### Tuning the in-plane stress of TaMo2CN2 (Cm) by biaxial strain in the (100) plane

At what biaxial strain in the (100) plane would the in-plane stress of TaMo2CN2 (Cm) reach -12.135 GPa, within 1.000 GPa? Calculations with PET-OMat-S in UPET were used to find out. Only a fixed set of settings was available for the simulations: -1.6, -0.8, +0.8 and +1.6 %.

A first calculation at -0.8 % yielded -5.888 GPa.

The value so far was too high. Since more stretching needs more tensile stress, the next run used -1.6 %, which gave -12.055 GPa. That settled it. The result lay within the tolerance, and two runs had been enough.